This record asks which of 13 crystals of space group Cm has a minimum optical phonon frequency of 28.7 cm⁻¹, to within 3.0 cm⁻¹. The minimum optical phonon frequency is calculated for one candidate at a time with PET-OMat-S in UPET.

Values of bulk modulus from earlier calculations are listed for every candidate below.

| candidate | bulk modulus (GPa) |
|---|---|
| Co2NiRuSi8 | 155 |
| Al3In2Sb3As2 | 49 |
| Al3Ga3Bi2N4 | 90 |
| Nb4VC2N3 | 265 |
| Al2Ga6PN7 | 149 |
| Al6Pt6W | 145 |
| Ni5Pt3Si8 | 169 |
| W4MoSi7Ge3 | 197 |
| Sc3CoBC3 | 164 |
| Cd5HgTe5S | 36 |
| Si3Ge3Sn2 | 57 |
| ScGa2In3N6 | 132 |
| Al3In3P2N4 | 108 |

The choice was guided by earlier results for crystals of space group Cm: where the bulk modulus is higher, the minimum optical phonon frequency is mostly higher as well. A first calculation for Ni5Pt3Si8 returns 77.2 cm⁻¹. Too high. Moving to a lower bulk modulus, the search takes Al3In3P2N4, at 108 GPa, which returns 47.9 cm⁻¹. Draw a straight line through the last two results. It reaches the target near a bulk modulus of 68 GPa. The closest remaining candidate is Si3Ge3Sn2 (57 GPa), and it gives 44.0 cm⁻¹. As the result exceeds the target, the next candidate has a lower bulk modulus. Cd5HgTe5S (36 GPa) yields 21.9 cm⁻¹. Taking the last two results as points on a straight line places the target at a bulk modulus near 42 GPa. With 49 GPa, Al3In2Sb3As2 is the nearest remaining candidate. It gives 38.7 cm⁻¹. The search was closed at this point. Its rule, together with the values found so far, narrows the bulk modulus of the crystal sought to between 36 GPa and 49 GPa. None of the candidates still untried lies within that range, and the closest result remains Cd5HgTe5S's, at 21.9 cm⁻¹.